Here 9 crystals of space group P4/mmm are screened for a minimum optical phonon frequency of 96.9 cm⁻¹, within 5.0 cm⁻¹. The minimum optical phonon frequency of each candidate is computed separately with PET-OMAD-S in UPET. The bulk modulus of each candidate is known from earlier calculations. The following table lists these values.

```
candidate   bulk modulus (GPa)
Ca6BiPCl6                 37.7
NaLiSc2Se4                61.3
TiVC2                    253.5
TaCo2Rh                  243.9
Cs2YAgI6                  14.9
NaLiSc2Te4                49.9
AgAu                     134.6
NaLiSc2S4                 75.6
Sc5GaP6                   95.1
```

Earlier results for crystals of space group P4/mmm show that those with a higher bulk modulus mostly have a higher minimum optical phonon frequency. This guides the choice of candidates.

Beginning with TiVC2, the calculated minimum optical phonon frequency is 278.8 cm⁻¹. Since the result is too high, NaLiSc2Se4 is chosen next for its lower bulk modulus of 61.3 GPa. It yields 52.9 cm⁻¹. A straight line through the last two points indicates a bulk modulus of about 98.7 GPa, and Sc5GaP6, whose bulk modulus of 95.1 GPa is the nearest among the rest, returns 25.7 cm⁻¹. The result for Sc5GaP6 runs against the expected trend. Thus the bulk modulus is not the only factor. A result that is too low calls for a higher bulk modulus. The candidate AgAu has 134.6 GPa. It yields 99.0 cm⁻¹. This crystal is therefore the one that was sought.